The aim was to find the share of Ba replaced by Sr at which the band gap of BaO (NiAs type) reached 4.145 eV, within 0.030 eV. This was determined by calculations with HSE06 in VASP 6.6.1. Structural relaxation had been carried out separately, with r2SCAN, prior to these calculations. No settings other than 0, 33.3, 66.7, 83.3 and 100 % could be used for the runs.

The search began at 83.3 %, where the result was 4.334 eV.
Being too high, the result called for a second run, since one run alone did not indicate the direction. At 66.7 %, the value was 4.156 eV.
The value was within the tolerance, so the search concluded after two runs.